Search among crystals that contain zirconium for a given volume per atom

One candidate at a time, PBEsol calculations in GPAW are used to find which of 12 crystals that contain zirconium reaches a volume per atom of 11.7 Å³, to within 0.5 Å³. For every candidate the mean atomic mass is known beforehand. It is given below.

```
candidate	mean atomic mass (u)
ZrSi5Ge5C (Cm)	50.57
ZrN (P6_3/mmc)	52.62
ZrHfSiGeS2 (Pmm2)	72.42
ZrCu2P2 (P-3m1)	56.05
ZrInC2 (P2/m)	57.52
ZrRe2 (P6_3/mmc)	154.55
ZrO2 (P2_1/c)	41.07
ZrVTe3S5 (P1)	68.53
ZrHfIn2 (P2_1/m)	124.84
ZrHfSe4 (P2_1/c)	97.60
PbZrO3 (cubic perovskite)	69.28
ZrHfSe4 (I-4m2)	97.60
```

Among crystals that contain zirconium, earlier results indicate that a higher mean atomic mass mostly goes with a larger volume per atom. The choice of candidates was guided by this.

Starting with ZrHfSiGeS2, a volume per atom of 16.7 Å³ is obtained. This is too high, so a crystal with a lower mean atomic mass is taken next: ZrO2, with 41.07 u. It gives 11.6 Å³. With this result the search ends, since this crystal is the one being looked for.